## Finding the biaxial strain in the (001) plane at which NaZnAs (P4/nmm) reaches a target volume per atom

To find the biaxial strain in the (001) plane at which the volume per atom of NaZnAs (P4/nmm) is 21.38 Å³, within 0.03 Å³, I ran a series of calculations with SevenNet-l3i5 in SevenNet 0.13.0. The settings open to us are 0, +0.75, +1.5 and +2.25 %, and no other values can be run.

The first setting was 0 %, with a result of 20.90 Å³.

The value so far was too low, and since stretching a crystal usually gives it more volume, the next setting had to lie on the side that corrects this. I chose +0.75 %, which gave 21.07 Å³.

On a straight line through the previous two points the target falls at about +2.12 %. Taking the nearest setting, +2.25 %, gave 21.40 Å³.

This run, at +2.25 %, gave 21.40 Å³, which is close enough to 21.38 Å³, and so three runs were enough.